Screening films that contain cadmium for a chosen ionisation energy

Our goal is a crystal with an ionisation energy of 7.239 eV, allowing 0.080 eV either way. There are 13 films that contain cadmium to choose from, and each calculation, done with PBE0@PBE in GPAW, covers one of them. The atomic positions and cell shapes were taken from a relaxation with PBE.

For each candidate, the band gap is known from earlier calculations and is shown in the table.

```
candidate         crystal structure    film  band gap (eV)
CdHgS2(11-20)                   R3m   4.2 Å            3.2
ZrCdSeC(11-20)                 P3m1   8.0 Å            2.2
CdTe(110)               zinc blende  14.0 Å            2.5
CdZnS2(11-20)                   R3m   4.0 Å            4.1
BeCdTeSe(11-20)                P3m1  10.4 Å            3.1
Cd3Te2Se(11-20)                P3m1   9.2 Å            2.6
Li2ZnCdP2(11-20)                R3m   4.2 Å            2.8
Cd2TeS(11-20)                   R3m   8.9 Å            2.8
ZnCd2SeS2(11-20)               P3m1   6.2 Å            3.4
ZnCdSe2(11-20)                 P3m1   8.4 Å            3.2
Cd2As2O7(110)                  C2/m   5.6 Å            4.5
MgCdTe2(11-20)                  R3m  13.9 Å            3.0
MgZnCdTe3(11-20)               P3m1   4.5 Å            3.8
```

Earlier results for films that contain cadmium show that those with a larger band gap mostly have a higher ionisation energy. We use this to guide the choice.

1. First up is CdHgS2(11-20), with a result of 6.789 eV.
2. This is too low, so a crystal with a larger band gap is chosen next: ZnCd2SeS2(11-20), with a band gap of 3.4 eV. It gives 6.887 eV.
3. A linear estimate from the last two results suggests a band gap of roughly 4.1 eV. We take CdZnS2(11-20), whose band gap of 4.1 eV is nearest, and get 7.239 eV.

That matches the target of 7.239 eV, so the search ends with this crystal.